Question for this entry: at which pressure does the density of Ga2B2PN3 (Pmm2) come to 4.616 g/cm³ (within 0.020 g/cm³)? I answer it with PBE+D3(BJ) runs in Quantum ESPRESSO. Runs are possible at 0, 2, 4, 6 and 8 GPa and at no other setting.

Starting at 0 GPa, I get 4.400 g/cm³.
Result is too low. From physics, pressure raises the density. Next I ran 2 GPa, and it gave 4.522 g/cm³.
The last two runs, joined by a straight line, point to about 3.5 GPa. The closest I can take is 4 GPa, which gives 4.627 g/cm³.
This is within tolerance, so the search ends after three runs.